Worked example: which pressure yields the wanted mean nearest-neighbour distance for Ge2Sn2Se3S (Pm)

Our target is a mean nearest-neighbour distance of 2.620 Å for Ge2Sn2Se3S (Pm), with a tolerance of 0.001 Å. The quantity to vary is the pressure. Calculations are done with rev-vdW-DF2 in Quantum ESPRESSO 7.5. The allowed settings are 0, 1, 2, 3 and 4 GPa, and no others.

Step 1: run at 0 GPa. The value is 2.639 Å.

We have a value that is too high. It is known that pressure usually brings the atoms closer together. That points the search toward 2 GPa. With 2 GPa we obtain 2.630 Å.

A linear estimate from the last two runs gives about 4.2 GPa. The nearest setting we can use is 4 GPa. There the value is 2.620 Å.

That completes the search. The answer is 4 GPa, with a value of 2.620 Å, after three runs.